**Matching a target work function within films with (11-20) faces that contain nickel**

I looked for a crystal among 15 films with (11-20) faces that contain nickel whose work function is 4.36 eV, allowing 0.04 eV either way, using PBEsol in VASP 6.6.1 on one candidate at a time. Earlier calculations give the following mean nearest-neighbour distance for the candidates:

```json
[
  {"candidate": "NiAs(11-20)", "crystal structure": "–", "film": "7 Å, Ni at the surface", "mean nearest-neighbour distance (Å)": 2.3272},
  {"candidate": "NiPdSi4(11-20)", "crystal structure": "R-3m", "film": "5.9 Å", "mean nearest-neighbour distance (Å)": 2.3507},
  {"candidate": "Ni2TeSe(11-20)", "crystal structure": "–", "film": "8 Å, Se at the surface", "mean nearest-neighbour distance (Å)": 2.4404},
  {"candidate": "Y2Ni2BiSb(11-20)", "crystal structure": "R3m", "film": "6.7 Å", "mean nearest-neighbour distance (Å)": 2.6421},
  {"candidate": "FeCoNi(11-20)", "crystal structure": "P3m1", "film": "6.1 Å", "mean nearest-neighbour distance (Å)": 2.3656},
  {"candidate": "Ce2NiSi3(11-20)", "crystal structure": "P-6m2", "film": "4.0 Å", "mean nearest-neighbour distance (Å)": 2.4507},
  {"candidate": "NiSb(11-20)", "crystal structure": "NiAs type", "film": "3.9 Å", "mean nearest-neighbour distance (Å)": 2.4693},
  {"candidate": "NiCu(11-20)", "crystal structure": "WC type", "film": "3.7 Å", "mean nearest-neighbour distance (Å)": 2.3634},
  {"candidate": "NiS(11-20)", "crystal structure": "R3m", "film": "14.1 Å", "mean nearest-neighbour distance (Å)": 2.1955},
  {"candidate": "Al6Ni(11-20)", "crystal structure": "R-3m", "film": "4.2 Å", "mean nearest-neighbour distance (Å)": 2.6381},
  {"candidate": "Ni2Ge(11-20)", "crystal structure": "P6_3/mmc", "film": "4.0 Å", "mean nearest-neighbour distance (Å)": 2.4165},
  {"candidate": "TiAl2Ni3(11-20)", "crystal structure": "P-3m1", "film": "8.2 Å", "mean nearest-neighbour distance (Å)": 2.4374},
  {"candidate": "Al3NiPt(11-20)", "crystal structure": "P3m1", "film": "4.1 Å", "mean nearest-neighbour distance (Å)": 2.4688},
  {"candidate": "Al2GaNi2(11-20)", "crystal structure": "P3m1", "film": "4.0 Å", "mean nearest-neighbour distance (Å)": 2.4029},
  {"candidate": "InNi3Bi(11-20)", "crystal structure": "P-6m2", "film": "6.4 Å", "mean nearest-neighbour distance (Å)": 2.5152}
]
```

For films with (11-20) faces that contain nickel, earlier results suggest that the work function is mostly smaller when the mean nearest-neighbour distance is larger. I pick the next candidate with this in mind.

Starting with Ni2Ge(11-20), I obtain a work function of 4.84 eV. The result is too high. Next is InNi3Bi(11-20), whose mean nearest-neighbour distance is larger at 2.5152 Å, and it gives 4.45 eV. Too high, so I move to a larger mean nearest-neighbour distance and pick Al6Ni(11-20) (2.6381 Å). The result is 4.34 eV. So this is the one, found after three runs.